Among 13 crystals of space group P6_3/mmc, one with a minimum optical phonon frequency of 98.3 cm⁻¹, within 2.0 cm⁻¹, is sought. Calculations use PBEsol in the unnamed plane-wave code, one candidate per run. Earlier calculations provide the following bulk moduli for the candidates.

```
candidate,bulk modulus (GPa)
GaInO3,186.36
YCdGe,75.79
Ni3Pd,217.33
Nb2SnC,177.16
LuTaN2,278.02
Ba2Mn2As2O,54.76
Sc2BiP,81.93
NaIn2,28.10
ScTlS2,57.12
Ti2InB,112.80
YGaPt2,145.91
LaGaAu,80.10
Al3Rh,144.34
```

The choice is guided by earlier results for crystals of space group P6_3/mmc: where the bulk modulus is higher, the minimum optical phonon frequency is mostly higher as well. Starting with Ba2Mn2As2O, the calculated minimum optical phonon frequency is 41.8 cm⁻¹. The value is too low. Ni3Pd, whose bulk modulus is higher at 217.33 GPa, gives 98.3 cm⁻¹. That meets the target within the tolerance. This crystal is the one sought, and the search ends here.